**Crystals of space group Pm with a chosen minimum direct gap**

Which of these 13 crystals of space group Pm has a minimum direct gap of 2.128 eV, within 0.200 eV? Each candidate is calculated in turn, with r2SCAN in VASP. The geometries come from an earlier relaxation with PBEsol. The mean atomic mass is known for all of them. It is listed below.

| candidate | mean atomic mass (u) |
|---|---|
| ZrHf2SnO8 | 57.9 |
| Mg2Zn2Te3S | 74.3 |
| Al8SbAs7 | 53.9 |
| MgZn2HgO4 | 52.5 |
| Hg2Pb2TeSe3 | 147.5 |
| TaNbSb2O10 | 48.4 |
| Cd6Sn2TeSe7 | 99.5 |
| Zn3CdTe4 | 102.4 |
| ZrHf2SiO8 | 50.4 |
| Zr3HfO8 | 48.3 |
| ZrHf2GeO8 | 54.1 |
| HfGe2N4 | 54.3 |
| LiScNbAlO6 | 26.8 |

The choice rests on earlier results for crystals of space group Pm. In these, the minimum direct gap mostly falls as the mean atomic mass rises.

Zr3HfO8 is calculated first. It gives 4.872 eV.

The last result is too high. So a crystal with a higher mean atomic mass is next: Zn3CdTe4, with 102.4 u. It gives 1.631 eV.

From the last two results, a straight line gives a mean atomic mass of about 94.1 u. The candidate Cd6Sn2TeSe7, at 99.5 u, is nearest. It gives 0.575 eV.

For Cd6Sn2TeSe7 the value went the wrong way. The rule of thumb failed here. The mean atomic mass is not the only factor. The search continues. Since the result is too low, the next candidate has a lower mean atomic mass. This is Mg2Zn2Te3S, with 74.3 u. Its result: 1.063 eV.

The value falls short. The choice moves to a lower mean atomic mass: MgZn2HgO4, at 52.5 u. It gives 0.346 eV.

With MgZn2HgO4 the result got worse, not better. So the mean atomic mass is not the whole story. The search continues. Since the result is too low, the next candidate has a lower mean atomic mass. This is TaNbSb2O10, with 48.4 u. Its result: 2.220 eV.

The tolerance is met, so this is the crystal we wanted.